In this example we had 11 crystals that contain vanadium and wanted to find one with a shear modulus of 127.74 GPa, within 6.00 GPa. We calculated the shear modulus with HSE06 in the unnamed code, one candidate at a time.

Before starting, we collected the formation energy of every candidate from earlier calculations, as shown in the following table.

| candidate | formation energy (eV/atom) |
|---|---|
| ZrV3C4 (Pm-3m) | -0.4715 |
| V6CoRh (Pm-3) | -0.2450 |
| HfV3C4 (Pm-3m) | -0.5067 |
| TaV3C4 (Pm-3m) | -0.5412 |
| V3MoN4 (P-6m2) | -1.0854 |
| Zr3VC4 (Cmmm) | -0.7851 |
| VRh3 (Cu3Au type) | -0.5017 |
| VWB4 (Pmma) | -0.4143 |
| VNi2 (Immm) | -0.1352 |
| VPdPt (Pmmm) | -0.5020 |
| Ti2VC3 (P-3m1) | -0.8877 |

Among crystals that contain vanadium, a higher formation energy had mostly gone together with a lower shear modulus in earlier results. This pattern helped us decide which candidate to try.

We began with ZrV3C4 and obtained a shear modulus of 211.57 GPa. Too high. We moved to a crystal with a higher formation energy and chose VNi2, at -0.1352 eV/atom. Its result was 90.31 GPa. We drew a straight line through the last two results. It reached the target at a formation energy of about -0.2390 eV/atom, so we took V6CoRh, the closest remaining candidate at -0.2450 eV/atom. It gave 125.66 GPa. This was the crystal we had been looking for, so the search stopped here.